Tuning the mean nearest-neighbour distance of GeSnSeS3 (Ima2) by biaxial strain in the (001) plane

The question was at which biaxial strain in the (001) plane the mean nearest-neighbour distance of GeSnSeS3 (Ima2) reaches 2.491 Å, within 0.001 Å. We answered it with r2SCAN calculations in GPAW. Runs were only possible at -1.5, 0, +1.5 and +3 %.

The first run, at 0 %, gave 2.476 Å.

Because stretching a crystal usually moves its atoms apart and the last result was too low, the next setting followed directly: +3 %. Its run gave 2.491 Å. It lay within the tolerance, and the search stopped there.